### Screening crystals of space group P3m1 for a target minimum direct gap

Calculations with G0W0@PBE in VASP 6.6.1 are carried out on 14 crystals of space group P3m1, one at a time, to find one with a minimum direct gap of 1.98 eV, within 0.06 eV. Prior to these calculations, all structures were relaxed with r2SCAN+D3(BJ).

The following table lists the candidates and their known mean atomic mass.

| candidate | mean atomic mass (u) |
|---|---|
| ScInTe3 | 108.52 |
| TiSnS4 | 49.14 |
| ZrHf2Se3S3 | 86.81 |
| Al2TeSe | 65.13 |
| Al4TeSeS2 | 47.33 |
| Al4Se3S | 47.11 |
| SnSeS | 76.58 |
| GeSnSe3S | 76.72 |
| HfSnS4 | 70.91 |
| SiSnS4 | 45.84 |
| HfSnSe2S2 | 86.54 |
| GaIn3Te4 | 115.57 |
| SnPbS4 | 75.69 |
| ZrHfSnS6 | 64.53 |

The selection of candidates is guided by earlier results for crystals of space group P3m1, in which a higher mean atomic mass mostly goes with a smaller minimum direct gap. The first calculation is carried out for GaIn3Te4 and yields a minimum direct gap of 0.76 eV. The value lies below the target. The search therefore moves to SnSeS, whose mean atomic mass of 76.58 u is lower, and obtains 2.12 eV. Fitting a straight line to the last two points gives a mean atomic mass of roughly 80.59 u for the target. Among the candidates left, GeSnSe3S, with 76.72 u, is closest. Its result is 1.07 eV. After three runs, the workflow stops with no result in the required range. The selection rule, applied to the values computed so far, indicates a mean atomic mass between 76.58 u and 76.72 u for the wanted crystal. None of the candidates not yet computed lies in this range. The value closest to it is 2.12 eV, obtained for SnSeS.